**Dependence of the static permittivity of Ga2O3 (C2/m) on biaxial strain in the (100) plane**

Target: a static permittivity of 11.29 ± 0.05 for Ga2O3 (C2/m). Setting varied: biaxial strain in the (100) plane. Method: r2SCAN in the unnamed plane-wave code. Runs are available only at -2.4, -1.2, 0, +1.2 and +2.4 %.

The first run, at 0 %, gives 10.94.

The value falls short of the target. With a single point the direction is unknown, so the next run is at -2.4 %, giving 10.71.

The last two results, joined by a straight line, point to about +3.7 %. We run the nearest available setting, +2.4 %, and obtain 11.79.

The results at 0 % and +2.4 % lie on either side of the target. The run at +1.2 % in between gives 11.27.

The search is complete after four runs, since this value is within the tolerance.